For Sb2Se3 (Pnma), we look for the share of Sb replaced by As at which the formation energy comes to -0.2702 eV/atom within 0.0080 eV/atom. All runs use rev-vdW-DF2 and are done in VASP 6.6.1. Runs can be done at 0, 37.5, 62.5, 75 and 100 %, but not at any setting in between or beyond.

The search begins at 75 %, with a result of -0.1364 eV/atom. That is too high, and one run does not show which way to go, so a second run is made at 100 %. It gives -0.1033 eV/atom.

This took us further from the target, so we switch sides and run at 62.5 %. The result is -0.1521 eV/atom. The direction was right, but the step fell short. Continuing to 0 % gives -0.2663 eV/atom. That is close enough to the target of -0.2702 eV/atom, so the search ends after four runs.